Elastic constant C11 of GaBPN (P3m1) as a function of biaxial strain in the (0001) plane

This search varies the biaxial strain in the (0001) plane for GaBPN (P3m1). The target is an elastic constant C11 of 303.7 GPa, give or take 4.0 GPa. The calculations use PBEsol in Quantum ESPRESSO. Runs are possible only at 0, +1.2, +2.4 and +3.6 %.

A run at 0 % comes first. It gives 352.2 GPa. The first run sat at the edge of the available settings. Its value came out too high. All remaining candidates lie on one side, and +2.4 % is next. It yields 301.4 GPa. This falls within the tolerance of the target value, 303.7 GPa. The search ends after two runs. Interpolated, the point where the value equals 303.7 GPa lies near +2.29 %.